### Search over biaxial strain in the (001) plane for a target minimum direct gap of HfSi2SnO8 (I-4m2)

Goal: a minimum direct gap of 2.930 eV (tolerance 0.009 eV) for HfSi2SnO8 (I-4m2), by adjusting the biaxial strain in the (001) plane. Method: PBEsol in VASP. Calculations can be carried out at -1.5, -1, -0.5 and 0 % and at no other setting.

The first run, at 0 %, gave 2.871 eV. I started at the end of the available range and got a value that was too low. That leaves only the settings on one side, and I continued with -0.5 %, which gave 2.932 eV.

The result lies within the tolerance of the target, so no further runs are needed. Interpolating between the runs, exactly 2.930 eV would be reached at about -0.484 %.